The aim was to find the biaxial strain in the (0001) plane for which HfVCN (R3m) has a mean nearest-neighbour distance of 2.1433 Å, to a tolerance of 0.0008 Å. Calculations were carried out with SevenNet-l3i5 in SevenNet 0.13.0. Runs are available at -1.5, -1, -0.5 and 0 % and at no other settings.

The search started at 0 %, where the value obtained was 2.1494 Å. The next setting, -1 %, was selected on physical grounds: the value so far was too high, and stretching a crystal usually moves its atoms apart. This run gave 2.1408 Å. The last two results, joined by a straight line, point to about -0.71 %. A calculation at the nearest available setting, -0.5 %, gave 2.1450 Å. Although the target of 2.1433 Å is bracketed by the results for -1 % and -0.5 %, two neighbouring settings, neither lies within the tolerance, so the search stops without a match. The closest result is 2.1450 Å, obtained with -0.5 %. Interpolating linearly, the target would be reached at roughly -0.70 %.